Here's the question. At what pressure does the volume per atom of MgGe2PbN4 (Cm) reach 12.9 Å³, within 0.1 Å³? We answer it with MACE-MPA-0 calculations in MACE 0.3.16. The choices are 0, 2.5, 5, 7.5 and 10 GPa. Those are the only settings we can run.

Start with 0 GPa. It comes out at 14.2 Å³. The last value was too high. We know pressure lowers the volume per atom. That tells us the side to search. 2.5 GPa is next, and it gives 13.8 Å³.

A linear estimate from the last two runs says about 8.1 GPa. Closest available is 7.5 GPa. It gives 13.2 Å³. The straight line through the last two results reaches the target near 10.0 GPa. So next is 10 GPa, the closest we have. That gives 12.9 Å³. That is close enough to 12.9 Å³. The search is done after four runs.